**Minimum optical phonon frequency of crystals with the Heusler structure and selection of a candidate**

This search concerns 8 crystals with the Heusler structure, of which one with a minimum optical phonon frequency within 2.0 cm⁻¹ of 95.4 cm⁻¹ is to be found. Each candidate is evaluated separately in VASP with PBEsol. The table below lists the volume per atom of the candidates, as determined in earlier calculations.

<table>
<tr><th>candidate</th><th>volume per atom (Å³)</th></tr>
<tr><td>ZnNi2Ge</td><td>11.744</td></tr>
<tr><td>AgRu2W</td><td>14.660</td></tr>
<tr><td>InRu2W</td><td>15.304</td></tr>
<tr><td>TiInCu2</td><td>14.647</td></tr>
<tr><td>RuWSi2</td><td>13.148</td></tr>
<tr><td>Sc2ZnIr</td><td>16.951</td></tr>
<tr><td>CdCu2Pb</td><td>17.686</td></tr>
<tr><td>NbMn2Al</td><td>13.021</td></tr>
</table>

In earlier results for crystals with the Heusler structure, the volume per atom and the minimum optical phonon frequency mostly move in opposite directions: a larger volume per atom goes with a lower minimum optical phonon frequency. This trend is used in selecting the next candidate.

1. The search begins with CdCu2Pb, giving 66.7 cm⁻¹.
2. Being below the target, the result points to a smaller volume per atom. For Sc2ZnIr (volume per atom 16.951 Å³), the calculation gave 96.0 cm⁻¹.

This crystal reproduces 95.4 cm⁻¹ within the tolerance and is therefore the one that was looked for.